Finding the biaxial strain in the (001) plane at which the density of Ba2LaCu3O7 (Pmmm) is 6.498 g/cm³, within 0.010 g/cm³, took several PBEsol calculations in VASP, which I describe below. Bear in mind that the calculations can be set up at 0, +1, +2 and +3 % and at no other settings.

My starting point was 0 %, and the result there was 6.726 g/cm³. Since the value was too high and stretching a crystal usually lowers its density, the sensible next step was +2 %. It gave 6.571 g/cm³. From a linear estimate based on the last two runs, the target should lie near +2.9 %, so I went to the nearest available setting, +3 %, and got 6.492 g/cm³. Since this lies within the tolerance, the search was complete after three runs.

To keep things in one place, I have collected all of those runs below, in the order they were made.

```
strain (%),density (g/cm³)
0,6.726
2,6.571
3,6.492
```